Goal: among 11 crystals of space group I-42d that contain sulfur, find one with a band gap of 2.089 eV, within 0.100 eV. Band gap is calculated one candidate at a time with PBEsol in FLEUR MaX-R8.1. Before this step, each structure was relaxed with r2SCAN. Mean atomic mass is already known for all candidates:

| candidate | mean atomic mass (u) |
|---|---|
| AgGaS2 | 60.4 |
| InAuS2 | 94.0 |
| LiInS2 | 46.5 |
| LiAlS2 | 24.5 |
| MgZnS2 | 38.5 |
| TlAgS2 | 94.1 |
| GaAuS2 | 82.7 |
| ZnBeS2 | 34.6 |
| InAgS2 | 71.7 |
| AlCuS2 | 38.7 |
| LiYS2 | 40.0 |

The choice follows a trend seen before in crystals of space group I-42d that contain sulfur. A higher mean atomic mass there mostly means a smaller band gap.

First candidate: ZnBeS2. Band gap: 3.010 eV. The result is above target, so LiInS2, with a higher mean atomic mass of 46.5 u, is next. It gives 2.132 eV. This crystal is the one the search was looking for.